## Finding the strain along [001] under uniaxial stress that gives ZrHfTe2Se2 (P2/m) a target volume per atom

At which strain along [001] under uniaxial stress does the volume per atom of ZrHfTe2Se2 (P2/m) reach 27.93 Å³, within 0.04 Å³? We answer this with r2SCAN+D3(BJ) calculations in the unnamed code. The available settings are -2.4, -1.2, 0, +1.2 and +2.4 %, and no others can be used for a run.

We start at 0 % and obtain 28.38 Å³. At this point the value is too high. Recall that stretching a crystal usually gives it more volume. Following this, we move to −2.4 %, which gives 27.95 Å³. With this, we are within the tolerance of the target, and no further runs are needed.